Target: a minimum direct gap of 1.93 eV for BaSe (rock salt), within 0.02 eV. Variable: pressure. Method: WC in Elk 10.4.9. Before these calculations, all structures had been relaxed with PBEsol. Runs are available only at 0, 1.5, 3 and 6 GPa.

The first run, at 6 GPa, gives 1.70 eV. The first run used the setting at one end of the range, and its value came out too low. That leaves only the settings on one side, so 3 GPa is tried next. It gives 1.86 eV. The last two runs, joined by a straight line, put the target near 1.7 GPa. The run at 1.5 GPa, the closest setting available, gives 1.94 eV. The target was 1.93 eV. This result is within tolerance, and the search stops here.